The aim is to find the biaxial strain in the (001) plane at which the minimum direct gap of ZrHfGe2O8 (I-4) reaches 3.742 eV, within 0.040 eV. Calculations with PBE in GPAW 26.7.0 are used. Runs can be made at 0, +1, +2 and +3 % and at no other settings.

Starting at +3 %, the result is 3.494 eV.

With the value of the first run too low at the extreme setting, the search can proceed in one direction only. It continues with +1 %, giving 3.854 eV.

By linear estimate from the last two runs, the target lies at about +1.6 %. The run at +2 %, the nearest setting available, gives 3.673 eV.

The target of 3.742 eV lies between the results for +1 % and +2 %, which are neighbouring settings, yet neither result is within tolerance. The search ends without a match. The nearest result, 3.673 eV, comes from +2 %. Linear interpolation places the target at about +1.6 %.